# Band gap on the k-point mesh of crystals of four elements: search for a target value

Target: a band gap on the k-point mesh of 2.52 eV, within 0.10 eV. Candidates: 11 crystals of four elements. Method: PBE+U in VASP 6.6.1, one candidate per run. Gaps under 0.1 eV are given as zero. Values of formation energy for each candidate, from earlier calculations, are listed below.

```
candidate	formation energy (eV/atom)
CsVInO4 (Imm2)	-2.14
Eu2Cr2MoSi4 (P2_1/c)	-0.20
CrCdB3O7 (Cmme)	-2.50
MnNiCu2F7 (Imma)	-2.06
Na2Fe3PdO6 (R-3m)	-1.43
CsZrCoF7 (Cmcm)	-3.39
FePtGe2O6 (Cmmm)	-1.65
Li2VMn3O8 (Cmc2_1)	-2.18
MnCr2Ge2O6 (Pnnm)	-1.77
BaEuGe4P4 (P4_2mc)	-0.51
MgV4NiO8 (Cc)	-2.44
```

For crystals of four elements, earlier results indicate that a higher formation energy mostly goes with a smaller band gap on the k-point mesh. The next candidate is chosen on this basis. The search starts with BaEuGe4P4, which gives 0.38 eV. Too low. Moving to a lower formation energy, the next run is Li2VMn3O8 (formation energy -2.18 eV/atom), with a result of 0.57 eV. Below target. Next is CsZrCoF7, with a lower formation energy (-3.39 eV/atom). Result: 3.19 eV. Since the value is above the target, CrCdB3O7 is chosen next for its higher formation energy of -2.50 eV/atom. It yields 2.58 eV. The result matches the target, which identifies this crystal as the one sought and ends the search.